# Which of the crystals of space group P3m1 comes closest to the wanted elastic constant C33

Among 10 crystals of space group P3m1, one is sought whose elastic constant C33 equals 48.05 GPa to within 5.00 GPa. Candidates are calculated one by one with SevenNet-0 in SevenNet.

The table lists the mean nearest-neighbour distance of each candidate, taken from earlier calculations.

```
candidate,mean nearest-neighbour distance (Å)
Si3Ge2Sn,2.46
Li6GaIn5,2.90
TiNbCrN3,2.12
AlIn2SbAs2,2.60
In3SbAsN,2.46
Al2Ga3InP6,2.39
MgCd2NiO4,2.06
Zn5HgO6,2.02
CoNiPt,2.52
AlGaSbAs,2.53
```

Earlier results for crystals of space group P3m1 show that those with a larger mean nearest-neighbour distance mostly have a lower elastic constant C33. This guides the choice.

The search starts with MgCd2NiO4, which gives 110.03 GPa. This is too high, so a crystal with a larger mean nearest-neighbour distance is next: TiNbCrN3, with 2.12 Å. It gives 158.87 GPa. The result for TiNbCrN3 moved away from the target, against the rule of thumb. The mean nearest-neighbour distance is evidently not all that counts. The search continues. Since the value is too high, the search moves to a larger mean nearest-neighbour distance. Al2Ga3InP6, with 2.39 Å, gives 120.30 GPa. A linear estimate places the target at a mean nearest-neighbour distance of about 2.90 Å. Among those not yet calculated, Li6GaIn5 comes closest with 2.90 Å. It yields 47.52 GPa. This is the crystal sought. The search ends after four runs.